At which biaxial strain in the (10-10) plane does the density of TaNbMoP3 (R3) reach 8.29 g/cm³, within 0.01 g/cm³? SevenNet-0 calculations in SevenNet are used to find out. Runs are available only at -1.6, -0.8, 0, +0.8 and +1.6 %.

The search starts at 0 %, where the value is 8.24 g/cm³. Because stretching a crystal usually lowers its density, a value that is too low calls for a move toward −0.8 %. That run gives 8.29 g/cm³. This meets the target of 8.29 g/cm³ within the allowed deviation. No further runs are needed.